# A search of crystals that contain oxygen by band gap

There are 11 crystals that contain oxygen to choose from. The target is a band gap of 3.75 eV, with a tolerance of 0.10 eV. The candidates are calculated one after another with PBEsol in VASP.

Earlier calculations provide the formation energy of all candidates. These values are listed below.

| candidate | formation energy (eV/atom) |
|---|---|
| Sr4Zr3HfO12 (P4/m) | −3.431 |
| Sr2TaBiO6 (Pmm2) | −2.496 |
| MgAlInO4 (Imma) | −2.471 |
| Zn4Fe4CO (Pmmm) | 0.349 |
| SrMg2CO (P3m1) | −0.752 |
| Na3InO2 (Pmmm) | −0.948 |
| SrHfAl2O6 (R32) | −3.135 |
| SrZnSn2O6 (R3) | −1.943 |
| Gd2BiO2 (I4/mmm) | −2.751 |
| CaMgO2 (P3m1) | −2.714 |
| Mg3Sn2O7 (Cmc2_1) | −2.248 |

Earlier results for crystals that contain oxygen show a trend. Those with a higher formation energy mostly have a smaller band gap. We use this to guide the choice.

1. I started with Gd2BiO2. The calculation gives 0.00 eV.
2. This is too low. The next choice is Sr4Zr3HfO12, which has a lower formation energy of −3.431 eV/atom. Its result is 3.76 eV.

The target of 3.75 eV is met within the tolerance. The search over crystals took two runs.